### The mean nearest-neighbour distance of crystals of space group P3m1 and a search for a chosen value

Here we search 10 crystals of space group P3m1 for one whose mean nearest-neighbour distance comes to 2.37 Å within 0.02 Å. Calculations with MACE-MPA-0+D3(BJ) in MACE 0.3.16 are run for one candidate at a time. The table below gives the known mean atomic mass of each candidate.

```
candidate   mean atomic mass (u)
MgCdS2                     50.21
Zn5CdSe2S4                 60.46
BiSbTe2                   146.48
AlGa3SeS3                  51.41
W4SeS7                     86.56
Mg3Zn4CdO8                 35.93
LaAlO3                     42.78
K2NaNb3S9                  44.56
MgCdO2                     42.18
MgCdSe2                    73.66
```

To choose among the candidates, we relied on a trend seen in earlier results for crystals of space group P3m1: a higher mean atomic mass mostly goes with a larger mean nearest-neighbour distance.

1. First we calculate MgCdO2, which gives 2.03 Å.
2. That lies below the target, so we move to MgCdSe2, which has a higher mean atomic mass of 73.66 u. The calculation gives 2.59 Å.
3. If the result changes linearly with the mean atomic mass through the last two points, the target lies at about 61.29 u. We therefore take Zn5CdSe2S4, whose mean atomic mass of 60.46 u is the closest left, and get 2.36 Å.

So this is the crystal that was sought, and the search ends at this point.